For In2HgSe4 (I-4), the share of In replaced by Al yielding a band gap of 2.38 eV to within 0.05 eV is sought. HSE06@PBE calculations with GPAW 26.7.0 are used for this purpose. The crystal structures had been relaxed beforehand with PBEsol. The accessible settings were limited to 0, 25, 50, 75 and 100 %, and no intermediate values were considered.

An initial run at 25 % yields 1.53 eV. A value below the target is obtained, so a second point is required to establish the trend. At 0 %, 1.32 eV results. Since the previous step increased the deviation, a run on the opposite side, at 75 %, is performed and gives 2.14 eV. From a straight line through the two most recent results, the target is expected at about 97 %. At 100 %, the nearest available setting, 2.41 eV is obtained. The target of 2.38 eV is thus met within the tolerance, and no further runs were required.